## Finding the pressure that gives ZnSnO3 (C2/m) the wanted volume per atom

For ZnSnO3 (C2/m), the volume per atom is to be brought to 11.930 Å³, within 0.030 Å³, by varying the pressure. Calculations with PET-MAD-S 1.6 in UPET supply the values. The accessible settings are limited to 0, 1.5, 3 and 6 GPa.

Starting at 6 GPa, the calculation returns 11.692 Å³. The value so far is too low. Since pressure lowers the volume per atom, the next setting is 1.5 GPa. It gives 12.061 Å³.

A linear estimate from the last two results puts the target near 3.1 GPa. The closest setting available, 3 GPa, gives 11.934 Å³. The search ends here, after three runs. The result is within the tolerance.

All runs are collected in the following table, in chronological order.

```
pressure (GPa)  volume per atom (Å³)
6                             11.692
1.5                           12.061
3                             11.934
```